The question was which of 11 elemental crystals would give a Young's modulus of 421.9 GPa, with a tolerance of 20.0 GPa. Candidates were calculated one after the other with PET-OMat-S in UPET 0.3.1.

For each candidate, the volume per atom was available from previous calculations. These values are listed here.

```
candidate     volume per atom (Å³)
Ru (fcc)                    13.823
Sr (fcc)                    54.862
Bi (R-3m)                   36.677
Al (fcc)                    16.425
Ti (P6/mmm)                 17.144
Ru (hcp)                    13.770
Sb (R-3m)                   32.022
Sr (bcc)                    53.780
Sb (Pm-3m)                  29.634
C (P4_32_12)                 5.665
Tc (fcc)                    14.474
```

The choice of the next candidate followed earlier results for elemental crystals, in which a larger volume per atom was mostly accompanied by a lower Young's modulus.

The search began with Sb (R-3m). Its Young's modulus was calculated as 50.3 GPa.

The value fell short of the target, so the search turned to a crystal with a smaller volume per atom, Ru (hcp) at 13.770 Å³. The result was 442.3 GPa.

A linear estimate based on the last two results gave a volume per atom of about 14.720 Å³. Tc, with 14.474 Å³, came nearest of the candidates left and gave 323.8 GPa.

With the result too low, we chose Ru (fcc), whose volume per atom of 13.823 Å³ was smaller. Its calculation gave 417.0 GPa.

With this result close enough to 421.9 GPa, the search among the crystals was complete.